In this example, the question is which of 14 films that contain aluminium has an ionisation energy of 5.3 eV, within 0.1 eV. We calculate the ionisation energy for one candidate at a time, using PBE0@PBE in GPAW 26.7.0. Before these calculations, the crystal structures had been relaxed with PBEsol. Earlier calculations give the band gap of each candidate, listed in the table below.

```
candidate           crystal structure    film  band gap (eV)
Al2O3(11-20)                     R-3c   4.8 Å            5.5
LaAlO3(11-20)                    R-3c  10.7 Å            6.2
AlBAs2(11-20)                     R3m   5.5 Å            1.6
Al3GaP4(010)                       Cm   7.7 Å            3.2
Al2GaIn3As3P3(010)                 Cm   6.1 Å            1.7
GaAlN2(010)                    Pmc2_1   5.4 Å            4.3
GaAlAs2(010)                   Pmc2_1   6.9 Å            2.7
AlIn2Sb3(11-20)                  P3m1   9.1 Å            1.9
AlNO4(100)                       P2_1  11.6 Å            4.7
Al4N3F3(100)                       C2  12.2 Å            3.7
Al2InAsP2(11-20)                 P3m1   8.0 Å            2.7
Al2Ge2O7(001)                    C2/c   4.6 Å            5.9
Al4GeO8(001)                     C2/m  15.1 Å            4.6
AlN(001)                    rock salt   8.1 Å            5.1
```

Here a trend helps: among films that contain aluminium, a larger band gap mostly goes with a higher ionisation energy, according to earlier results. This guides which candidate to try next. We begin with AlN(001). Its calculated ionisation energy is 6.0 eV. The value lies above the target. A crystal with a smaller band gap is therefore next: GaAlN2(010), whose band gap is 4.3 eV. It gives 7.0 eV. Here GaAlN2(010) breaks the rule of thumb, since its result lies further from the target. This shows that band gap is not everything, so we keep searching. Because the result is too high, we choose AlIn2Sb3(11-20), whose band gap of 1.9 eV is smaller. Its result is 5.3 eV. Here we have found the crystal we wanted, after three runs.